We set out to find which share of Na replaced by Mg gives Na (hcp) a maximum zone-centre vibration frequency of 234.6 cm⁻¹, within 5.0 cm⁻¹, by calculating with PET-OMAD-S in UPET. The choice is limited, as the calculations can be carried out only at 0, 16.7, 66.7, 83.3 and 100 %.

At 0 %, the starting point, the result is 135.1 cm⁻¹. The search began at an extreme setting, and the result came out too low. That leaves settings on one side only. Trying 16.7 % next gives 151.7 cm⁻¹. The direction was right but the step too short, so the next run goes further, to 83.3 %, and yields 236.9 cm⁻¹. That is within the tolerance, so the search stops here.

Below, the runs are listed one by one, in the same order as they were performed.

| share replaced (%) | max. vibration at Γ (cm⁻¹) |
|---|---|
| 0 | 135.1 |
| 16.7 | 151.7 |
| 83.3 | 236.9 |